Screening films with (110) faces by ionisation energy

We search among 12 films with (110) faces for one with an ionisation energy of 5.3 eV within 0.2 eV, computing one candidate after the other with HISS in the unnamed code. Before these calculations, HSE06 relaxes the crystal structures.

From earlier calculations we already know the band gap of every candidate. The table collects these values.

```
candidate      crystal structure    film  band gap (eV)
Mg2V2O7(110)                C2/m  10.1 Å           5.37
La2SeNF(110)                C2/m  11.4 Å           3.32
MgSiO3(110)                 Cmcm   7.7 Å           5.42
Ba3ZnN2O(110)             P4/mmm   8.6 Å           1.73
HfO2(110)                 Pca2_1   3.6 Å           6.40
ZrO2(110)                 P2_1/c  10.9 Å           6.04
Pb7Se2S5(110)               C2/m   8.2 Å           1.88
Ti3Pb2O8(110)               C2/m   5.3 Å           4.80
NiMoO4(110)                 Cmcm   4.7 Å           3.97
ZnMoO4(110)                 P2/c   7.2 Å           4.72
Cd2SeS(110)                I-42d   6.3 Å           2.89
Cu2SiS3(110)              Cmc2_1  16.3 Å           2.96
```

To choose candidates, we use a trend from earlier results: among films with (110) faces, a larger band gap mostly comes with a higher ionisation energy.

First we compute Cd2SeS(110) and find an ionisation energy of 6.6 eV. Since the value is too high, we choose Pb7Se2S5(110), with a smaller band gap of 1.88 eV, and obtain 5.3 eV. This meets the target 5.3 eV, so this crystal is the one we look for. The search ends after two runs.